The aim was to find, among 11 crystals that contain selenium, a crystal whose formation energy is -0.2714 eV/atom to within 0.0300 eV/atom. Each candidate was calculated separately using PBE+D3 in SIESTA 5.4.2. Listed here is the mean nearest-neighbour distance of each candidate, as obtained in earlier calculations.

```
candidate    structure  mean nearest-neighbour distance (Å)
Mg6TeSeS4           R3                                 2.50
BiSbTe2Se       P2_1/m                                 3.03
MgZnSe2             Cm                                 2.50
Hg5Te4Se           R3m                                 2.79
Bi2SeO2           R-3m                                 2.50
Ga3In5Se5S3         Pm                                 2.53
ZnHgSe2           P3m1                                 2.51
MgZn3Se4            Cm                                 2.49
Ga7InSe4S4          Cm                                 2.44
In2SeS           P-6m2                                 2.63
Cd4Hg3Te6Se         Cm                                 2.78
```

Among crystals that contain selenium, a larger mean nearest-neighbour distance has generally gone together with a higher formation energy in earlier results. The selection here is guided accordingly.

For the first candidate, Hg5Te4Se, the formation energy comes out as -0.1807 eV/atom. The value is too high. Moving to a smaller mean nearest-neighbour distance, the next candidate was In2SeS, with 2.63 Å, and it gave -0.6017 eV/atom. A linear estimate from the last two points places the target near a mean nearest-neighbour distance of 2.76 Å. The closest remaining candidate is Cd4Hg3Te6Se, at 2.78 Å, which yielded -0.2938 eV/atom. With this result, the crystal sought has been found, after three runs.